This section finds the biaxial strain in the (0001) plane at which Hf3Ge3N8 (P-6) has a density of 6.707 g/cm³, within 0.020 g/cm³. The runs use PET-OMat-S in UPET. The calculations cover only the settings -2, -1, 0, +1 and +2 %.

Starting at -2 %, the value is 7.057 g/cm³. The next run uses 0 % and gives 6.878 g/cm³. This choice follows from the last result, which was too high, and from the fact that stretching a crystal usually lowers its density. By a linear estimate from the last two runs, the target lies at about +1.9 %. The next run is at +2 %, the closest setting. It gives 6.694 g/cm³. That is within the tolerance, so no further run is needed.

The table below lists all runs in the order in which they were made.

<table>
<tr><th>strain (%)</th><th>density (g/cm³)</th></tr>
<tr><td>-2</td><td>7.057</td></tr>
<tr><td>0</td><td>6.878</td></tr>
<tr><td>2</td><td>6.694</td></tr>
</table>